For Ga3In3As4P2 (C222), the share of Ga replaced by Al giving an effective hole mass of 0.19 mₑ, to within 0.01 mₑ, was sought through a series of calculations with r2SCAN in GPAW. The crystal structures had been relaxed beforehand with PBE. At no setting other than 0, 33.3, 66.7 and 100 % was a run possible.

At 66.7 %, the starting point, the result was 0.16 mₑ. With the result too low and no direction yet known, the next run was placed at 0 %. It gave 0.07 mₑ. A linear estimate from the last two runs gave about 89 %, and the calculation was therefore made at 100 %, the nearest setting, yielding 0.19 mₑ. This met the tolerance, and the search stopped after three runs.